How the in-plane stress of TaNbAsP (Pc) depends on biaxial strain in the (010) plane: status of the search

The aim of this search is the biaxial strain in the (010) plane that brings the in-plane stress of TaNbAsP (Pc) to 5.5 GPa within 0.7 GPa. All runs use MACE-MPA-0 in MACE 0.3.16. For this question I am limited to the settings -1.6, -0.8, +0.8 and +1.6 %, and I cannot place runs between them.

I started at +0.8 %, which gives 3.2 GPa.

The value so far was too low. Since more stretching needs more tensile stress, I moved to +1.6 %, on the side this points to, and obtained 6.0 GPa.

This result lies within the tolerance, and I ended the search at this point.